Goal: a mean nearest-neighbour distance of 2.1907 Å for Sn2Bi2O7 (Fd-3m), within 0.0020 Å, by varying the biaxial strain in the (001) plane. All runs use PET-OMat-S in UPET 0.3.1. Each run must use one of the following settings: 0, +1.5, +3 and +4.5 %.

A first run at +1.5 % yields 2.1679 Å. The value is too low, and stretching a crystal usually moves its atoms apart. The next setting is therefore +4.5 %, with a result of 2.1911 Å. This is within the tolerance, so the search ends.